Which of 11 crystals that contain selenium has a formation energy of -0.301 eV/atom, within 0.020 eV/atom, is settled here by calculating the candidates one after another with LDA in CP2K.

For all candidates, the known mean atomic mass is given in the following table.

<table>
<tr><th>candidate</th><th>structure</th><th>mean atomic mass (u)</th></tr>
<tr><td>Ga4SeS3</td><td>Cm</td><td>56.76</td></tr>
<tr><td>Al4TeSeS2</td><td>P3m1</td><td>47.33</td></tr>
<tr><td>GeSn2Se4</td><td>C2/m</td><td>89.42</td></tr>
<tr><td>Sn2TeSe</td><td>P4mm</td><td>111.00</td></tr>
<tr><td>Hg3SeS2</td><td>I-4m2</td><td>124.14</td></tr>
<tr><td>ScSbSe3</td><td>R3m</td><td>80.73</td></tr>
<tr><td>VAsSe4</td><td>P-6m2</td><td>73.62</td></tr>
<tr><td>HgCdSe2</td><td>P-4m2</td><td>117.74</td></tr>
<tr><td>Sn2TeSeS2</td><td>P3m1</td><td>84.69</td></tr>
<tr><td>Ge6Te3Se2S</td><td>C2/m</td><td>84.05</td></tr>
<tr><td>Zn4TeSeS2</td><td>Cm</td><td>66.53</td></tr>
</table>

As earlier results for crystals that contain selenium show, those with a higher mean atomic mass tend to have a higher formation energy, which serves as a guide in choosing candidates.

1. The first candidate is Ga4SeS3, with a formation energy of -0.716 eV/atom.
2. With the value too low, GeSn2Se4 follows, having a higher mean atomic mass of 89.42 u. It gives -0.264 eV/atom.
3. Drawing a straight line through the last two results places the target near a mean atomic mass of 86.75 u. The closest remaining candidate is Sn2TeSeS2, with 84.69 u, which yields -0.309 eV/atom.

With this result inside the tolerance, the search among crystals ends after three runs.